Goal: among 11 crystals of space group P6/mmm, a crystal with a maximum zone-centre phonon frequency without LO shift of 162.4 cm⁻¹ (within 30.0 cm⁻¹). Each candidate was run singly with r2SCAN in the unnamed plane-wave code. Values of volume per atom from earlier calculations, one per candidate:

```
candidate  volume per atom (Å³)
LaRh3Si2                 16.597
TiCu2                    12.985
InFe                     18.602
LaPd2Si3                 17.241
SrAu5                    21.293
WO3                      14.930
VB2                       7.753
NbB2                      9.232
TaB2                      9.115
ZrCo3B2                  10.144
ThCd2                    25.504
```

The next candidate was chosen using earlier results for crystals of space group P6/mmm, in which a larger volume per atom mostly came with a lower maximum zone-centre phonon frequency without LO shift.

The first crystal calculated was InFe, with a result of 278.1 cm⁻¹.

The last result was above the target. Next was SrAu5, chosen for its larger volume per atom of 21.293 Å³, and it gave 173.9 cm⁻¹.

That matched the target of 162.4 cm⁻¹ within the tolerance, and the search among crystals stopped here.